Target: a density of 6.80 g/cm³ within 0.01 g/cm³ for Mn5Si3 (P6_3/mcm). Variable: biaxial strain in the (0001) plane. Calculations: PET-MAD-S 1.6, UPET. Given: calculations can be carried out at -1, -0.5, 0, +0.5 and +1 % and at no intermediate or further setting.

Starting at 0 %: 6.85 g/cm³.

Result so far: too high. Known relation: stretching a crystal usually lowers its density. Next setting accordingly: +0.5 %. Value: 6.80 g/cm³.

6.80 g/cm³ at +0.5 % is within the tolerance. Search finished after two runs.